At which biaxial strain in the (001) plane does the in-plane stress of ScNbO4 (P2/c) reach 5.547 GPa, within 0.600 GPa? This is answered by calculations with r2SCAN in VASP. Calculations are available only at the following settings: -2, -1, +1 and +2 %.

We begin at -1 %, which yields -3.163 GPa. The value so far is too low. Since more stretching needs more tensile stress, the next run moves to +2 %, which gives 5.609 GPa. This value satisfies the tolerance, so the protocol stops at this point. Interpolation between the calculated points suggests that 5.547 GPa is met exactly at about +1.98 %.